Using VASP and PBE, a series of runs was performed on NaBiO2 (C2/c) to locate the strain along [001] under uniaxial stress at which its transverse strain equals 0.410 % within 0.050 %. The setting may take the values -1.5, -0.75, +0.75 and +1.5 % and no others.

Starting at +1.5 %, the calculation returns -0.479 %. So far the value is too low. It is known that a crystal that is stretched in one direction usually shrinks across it. The search therefore continues with -0.75 %, and the result is 0.251 %. Fitting a straight line to the two most recent points suggests about -1.24 %. The closest setting that can be used is -1.5 %, where the result is 0.513 %. The results for -1.5 % and -0.75 %, which are neighbours among the available settings, lie on opposite sides of 0.410 %, and neither is within the tolerance. The closest result is that of -1.5 %, namely 0.513 %. Drawing a straight line between the two results, the target is met at about -1.21 %.